### The lattice parameter b of Zn4Te3Se (R3m) and the share of Te replaced by S needed to reach a given value

For Zn4Te3Se (R3m), we look for the share of Te replaced by S that brings the lattice parameter b to 4.208 Å, allowing a deviation of 0.030 Å, and we do so by running PBE calculations in SIESTA 5.4.2. The only settings at which we can run the calculation are 0, 16.7, 50, 83.3 and 100 %.

The search opens with a run at 16.7 %, which gives 4.273 Å. Since the result is too high and one point does not reveal the direction, we try 50 % next and obtain 4.139 Å. The search ends without a setting that hits the target. The results for the neighbouring settings 16.7 % and 50 % bracket 4.208 Å, but neither lies within the tolerance. Interpolating linearly between them, the target would be reached at about 33 %, while the closest actual result is that of 16.7 %, 4.273 Å.